Search over biaxial strain in its plane for a set ionisation energy of ZrSe3 (single layer)

The ionisation energy of ZrSe3 (single layer) should come to 5.400 eV (tolerance 0.010 eV). The biaxial strain in its plane is varied, and each setting is calculated with optB86b-vdW in VASP 6.6.1. The available settings are -0.8, 0, +0.8 and +1.6 %, and no others can be run.

At +0.8 % the result is 5.483 eV.

Since the value is too high and the trend is unknown, a test run follows at 0 %: 5.399 eV.

Target reached, and the search ends after two runs.

By interpolation, the 5.400 eV mark falls near +0.010 %.